# Which pressure brings Zr2HfSiC4 (P3m1) to the set lattice parameter c

For Zr2HfSiC4 (P3m1), the pressure is varied until the lattice parameter c is 11.3436 Å within 0.0080 Å. Each run is an r2SCAN calculation in VASP. Runs are possible only at 0, 2.5, 5 and 10 GPa.

A first calculation at 2.5 GPa yields 11.3911 Å. Next run: 10 GPa, chosen because the value is too high and pressure usually shortens the lattice parameters. It gives 11.2707 Å. Following a straight line through the last two runs, about 5.5 GPa should hit the target. At 5 GPa, the nearest setting available, the result is 11.3483 Å. Close enough to 11.3436 Å, and the search stops here.

The runs, in the sequence they were carried out:

| pressure (GPa) | c (Å) |
|---|---|
| 2.5 | 11.3911 |
| 10 | 11.2707 |
| 5 | 11.3483 |